Here the search runs over crystals, not settings: 14 films with (100) faces, each calculated in turn with PBEsol in VASP 6.6.1, until one has an electron affinity of 3.620 eV within 0.070 eV. Here is the band gap of each candidate, as found in earlier calculations.

| candidate | crystal structure | film | band gap (eV) |
|---|---|---|---|
| Ga3Sb2P(100) | Imm2 | 8.3 Å | 0.74 |
| Ga5SbAs4(100) | Imm2 | 8.1 Å | 0.86 |
| LaScO3(100) | Pnma | 5.8 Å | 3.36 |
| BaPbO3(100) | I4/mcm | 9.0 Å | 0.42 |
| CuSbS2(100) | Pnma | 15.0 Å | 0.22 |
| ZrSe2(100) | Pca2_1 | 13.3 Å | 0.79 |
| LiZnPS4(100) | I-4 | 14.3 Å | 2.53 |
| Li2GePbS4(100) | I-42m | 9.7 Å | 1.92 |
| InAlN2(100) | Pna2_1 | 8.6 Å | 1.05 |
| CdCu2GeSe4(100) | I-42m | 14.3 Å | 0.64 |
| Ga2InSbP2(100) | I-4m2 | 4.1 Å | 0.78 |
| Ba6Sr5Pb4S15(100) | – | 11 Å, Pb at the surface | 1.07 |
| AlIn2N3(100) | Cmc2_1 | 10.2 Å | 0.88 |
| ZnCdHgTe3(100) | Imm2 | 4.5 Å | 1.57 |

For films with (100) faces, earlier results suggest that the electron affinity is mostly smaller when the band gap is larger. We let this guide the search. First comes CuSbS2(100): 4.886 eV. Too high. We pick a crystal with a larger band gap, ZnCdHgTe3(100) (1.57 eV), and get 3.577 eV. That meets the target: ZnCdHgTe3(100) gives 3.577 eV. The search took two runs.